# Screening of aluminium-doped crystals that contain oxygen by change in volume per atom

The aim is to find, among 13 aluminium-doped crystals that contain oxygen, one with a change in volume per atom of -0.8 % within 0.1 %. Candidates are calculated one after the other with MACE-MPA-0 in MACE 0.3.16. Values of the distance to the site's neighbours for all candidates were available from earlier calculations and are collected below.

\begin{tabular}{lrrr}
\hline
candidate & crystal structure & defect & mean distance to neighbours (Å) \\
\hline
ZnGeO3 & R3c & Al-doped, cell of 40 atoms & 1.9139 \\
MgZn3O4 & Cm & Al-doped, cell of 32 atoms & 1.8145 \\
LaNbSi2O8 & I-4m2 & Al-doped, cell of 48 atoms & 1.8151 \\
TiNiO3 & R-3 & Al-doped, cell of 40 atoms & 1.9668 \\
HfSi2SnO8 & I-4m2 & Al-doped, cell of 36 atoms & 1.7529 \\
MgZn2O3 & P31m & Al-doped, cell of 36 atoms & 1.8084 \\
TiSiO4 & P-6m2 & Al-doped, cell of 36 atoms & 1.7538 \\
ZnSiO3 & R32 & Al-doped, cell of 40 atoms & 1.9358 \\
CaZnC2O6 & R-3 & Al-doped, cell of 40 atoms & 1.7755 \\
Mg2SiO4 & Imma & Al-doped, cell of 28 atoms & 1.9848 \\
IrRuO4 & P-42\_1m & Al-doped, cell of 24 atoms & 1.9411 \\
Ta2NiO6 & P4\_2/mnm & Al-doped, cell of 36 atoms & 1.9749 \\
MgHfSi2O7 & C2 & Al-doped, cell of 33 atoms & 1.7854 \\
\hline
\end{tabular}

The choice is guided by earlier results for aluminium-doped crystals that contain oxygen, in which a larger distance to the site's neighbours mostly coincides with a smaller change in volume per atom.

A first calculation for Al-doped ZnGeO3 gives -0.1 %.

Being above the target, this calls for a larger distance to the site's neighbours. Al-doped TiNiO3, at 1.9668 Å, gives -0.8 %.

With a result inside the tolerance, this is the crystal sought, found after two runs.